Screening crystals that contain carbon for a target elastic constant C13

Goal: find a crystal among 8 crystals that contain carbon with an elastic constant C13 of 92 GPa ± 5 GPa. Each candidate gets its own PET-OMat-S run in UPET 0.3.1.

The table lists the formation energy of each candidate, known from previous calculations.

```
candidate  structure  formation energy (eV/atom)
HfSnC2          P3m1                      0.1830
TiNbSiC          R3m                     -0.5898
Ti2Fe4GeC       R-3m                      0.0296
CrW3CN3         P3m1                     -0.2826
HfNb4C2N3        R3m                     -0.9384
HfWC            P3m1                     -0.4460
TaAlSiC          R3m                     -0.1717
ZrMo2CN2        P3m1                     -0.5356
```

Guide for the choice: in earlier results for crystals that contain carbon, those with a higher formation energy mostly have a lower elastic constant C13.

CrW3CN3 goes first and comes out at 190 GPa. The result is above the target, so the next candidate should have a higher formation energy. HfSnC2 has 0.1830 eV/atom and comes out at 92 GPa. That matches the target of 92 GPa, and the search is done after two runs.